**Finding the thickness of a film with (100) faces that gives NiPdGe2 (Pmn2_1) the wanted surface energy**

The goal is a surface energy of 1.51 J/m² for NiPdGe2 (Pmn2_1), within 0.01 J/m². We change the thickness of a film with (100) faces and calculate the surface energy with PBEsol, using the unnamed plane-wave code. Pick the setting from this list: 3.5, 5.3, 7 and 8.8 Å. Other values cannot be run.

The first run is at 3.5 Å. It gives 1.30 J/m². Our first run took an end setting. The value came out too low. So we can only move in one direction. We try 5.3 Å and get 1.41 J/m².

We keep going in the same direction. At 8.8 Å we get 1.51 J/m². This is within the tolerance, so the search ends.